Among 13 crystals of space group Ima2, the search looks for a minimum direct gap of 7.225 eV, within 0.200 eV. Each candidate is calculated in turn with PBEsol in VASP 6.6.1.

The mean atomic mass of each candidate is already known:

| candidate | mean atomic mass (u) |
|---|---|
| KHClF | 23.64 |
| GeO2 | 34.88 |
| TeSeO4 | 45.09 |
| Al3InSbAs3 | 67.79 |
| CS2 | 25.38 |
| ZrSiO4 | 30.55 |
| HfSnN2 | 81.30 |
| MgZnO2 | 30.42 |
| CO2 | 14.67 |
| Ba2In2O5 | 64.92 |
| Na3AlSeC | 31.16 |
| CsHClF | 47.09 |
| SiO2 | 20.03 |

Guide for crystals of space group Ima2, from earlier results: a higher mean atomic mass mostly comes with a smaller minimum direct gap.

The search starts with Ba2In2O5, which gives 0.962 eV.

Too low. Next comes CO2, with a lower mean atomic mass of 14.67 u, giving 7.106 eV.

The match to 7.225 eV identifies this crystal as the one sought. Two runs were made in all.